The question addressed here is what share of Cr replaced by W gives Cr (bcc) a Debye temperature of 511.5 K, within 9.0 K. It is answered by a sequence of PET-OMAD-S calculations in UPET. Calculations are available only at the following settings: 0, 25, 50, 75 and 100 %.

The search begins at 50 %, where the result is 387.0 K.

Being too low, this value calls for a second run, since the direction cannot be inferred from one point. At 0 % the result is 517.4 K.

This lies within the tolerance around the target of 511.5 K, and the search ends after two runs.